A worked example: setting the density of Sb (Pm-3m) through the pressure

Our question concerns Sb (Pm-3m): for which pressure is its density equal to 7.446 g/cm³, within a tolerance of 0.020 g/cm³? We answer it by calculation, using VASP with LDA+SOC. It should be kept in mind that runs are possible at 0, 1, 2 and 3 GPa and at no other settings.

A first calculation is made at 0 GPa. The result is 7.136 g/cm³. Our result is too low, and we use what is known to decide the next step. As pressure raises the density, the appropriate setting is 2 GPa. With it we obtain 7.345 g/cm³. A linear estimate from the last two runs places the target near 3.0 GPa. The closest setting we can use is 3 GPa, and there the result is 7.444 g/cm³. The value agrees with the target of 7.446 g/cm³ within the tolerance, which concludes the search after three runs.

All of the calculations described above are gathered below, listed in the order in which they were made.

```
pressure (GPa),density (g/cm³)
0,7.136
2,7.345
3,7.444
```